ZnAu (CsCl type): matching a target volume per atom by varying the pressure

The task was to set the pressure so that ZnAu (CsCl type) had a volume per atom of 14.80 Å³, within 0.07 Å³. Calculations with PBEsol in GPAW answered it. Runs were possible only at 0, 4, 8 and 12 GPa.

First we tried 0 GPa. That gave 15.39 Å³.

Pressure lowers the volume per atom. The value so far was too high, so this fixed the side to search. We ran 8 GPa and obtained 14.65 Å³.

The runs at 0 GPa and 8 GPa bracketed the target. The next run was at 4 GPa, in between. It gave 14.99 Å³.

No setting met the tolerance. The target of 14.80 Å³ lay between the results of two neighbouring settings, 4 GPa and 8 GPa. Of the two, 8 GPa came closer, with 14.65 Å³. Joining the two results by a straight line gave about 6.2 GPa for the target.

All runs described above are collected here, in the order in which they were done.

| pressure (GPa) | volume per atom (Å³) |
|---|---|
| 0 | 15.39 |
| 8 | 14.65 |
| 4 | 14.99 |